# LuYO3 (P3m1): in-plane stress as a function of biaxial strain in the (0001) plane

For LuYO3 (P3m1), the biaxial strain in the (0001) plane was sought at which the in-plane stress equalled -5.01 GPa to within 0.80 GPa. The in-plane stress was calculated with PBE using VASP. The calculations were restricted to -3, -1.5, +1.5 and +3 %, and no other settings were available.

A first calculation was carried out at -3 % and gave -9.35 GPa. The current value was too low, and because more stretching needs more tensile stress, the search turned to the side this implied. At -1.5 % the result was -4.48 GPa. As this was within the tolerance, the search stopped at that point. Interpolation between the runs indicated that exactly -5.01 GPa would be reached at about -1.66 %.